The aim is to find, among 9 indium-doped crystals that contain sulfur, one with a gap between filled and empty levels of 3.0 eV, within 0.1 eV. We calculate the gap between filled and empty levels for one candidate at a time with HSE06 in the unnamed code. Earlier calculations give the distance to the site's neighbours of each candidate, listed below.

| candidate | crystal structure | defect | mean distance to neighbours (Å) |
|---|---|---|---|
| BaBBiS4 | P-1 | In-doped, cell of 42 atoms | 2.44 |
| ZnCu2GeS4 | Pmn2_1 | In-doped, cell of 32 atoms | 2.45 |
| ZnCu2SiS4 | Pmn2_1 | In-doped, cell of 32 atoms | 2.64 |
| AgGaS2 | I-42d | In-doped, cell of 32 atoms | 2.46 |
| ZnAg2SiS4 | Pc | In-doped, cell of 32 atoms | 2.64 |
| TiS2 | I4_1/amd | In-doped, cell of 24 atoms | 2.60 |
| MgPb5Se4S2 | C2/m | In-doped, cell of 48 atoms | 3.01 |
| Zn3Cd2Se4S | R3m | In-doped, cell of 40 atoms | 2.59 |
| AlAg2BS4 | I-4 | In-doped, cell of 40 atoms | 2.43 |

Earlier results for indium-doped crystals that contain sulfur show that those with a larger distance to the site's neighbours mostly have a smaller gap between filled and empty levels. This helps decide which candidate to try next. We start with In-doped ZnCu2GeS4, which gives 0.0 eV. The result is below the target, so the next candidate should have a smaller distance to the site's neighbours. In-doped AlAg2BS4, with 2.43 Å, comes out at 3.0 eV. That matches the target of 3.0 eV, so the search ends here.